Target: a volume per atom of 15.60 Å³ for Mo (bcc), within 0.03 Å³. Variable: biaxial strain in the (111) plane. Method: r2SCAN in VASP 6.6.1. Only the following settings are available: -2.25, -1.5, -0.75 and 0 %.

The search begins at 0 %, with a result of 15.68 Å³. Because stretching a crystal usually gives it more volume and the current value is too high, the next setting to try is −1.5 %. This yields 15.45 Å³.

By a linear estimate the target lies near −0.52 %. The nearest setting available is −0.75 %. Result: 15.55 Å³. The target of 15.60 Å³ sits between two neighbouring settings, −0.75 % and 0 %. Neither result is within the tolerance. The best available choice is −0.75 %, which gives 15.55 Å³. A linear estimate places the target at about −0.46 %.